## Search over pressure for a target minimum direct gap of NbFeSb (half-Heusler)

Target: a minimum direct gap of 1.142 eV (tolerance 0.006 eV) for NbFeSb (half-Heusler), to be reached by adjusting the pressure. Method LDA, code PySCF. Geometries were taken from a prior relaxation with PBEsol. Only the settings 0, 3, 6 and 12 GPa are available for runs.

Starting at 0 GPa gives 1.087 eV. Too low at the extreme setting, so the next run moves inward. At 3 GPa the result is 1.117 eV. From the last two runs, a linear estimate gives roughly 5.5 GPa. The closest setting that can be used is 6 GPa. It yields 1.144 eV. This matches the target within tolerance. Three runs in total.